I looked for the strain along [1-100] under uniaxial stress at which the uniaxial stress of CuRhO2 (R-3m) reaches -2.25 GPa, within 0.20 GPa, by calculating it with PBEsol in SIESTA 5.4.2. Only -1.6, -0.8, +0.8 and +1.6 % can be used as settings.

The first run, at +0.8 %, gives 1.17 GPa. The value so far is too high. Since more stretching needs more tensile stress, I moved to -1.6 %, which gave -2.32 GPa. This is within the tolerance of the target, so I stopped the search here.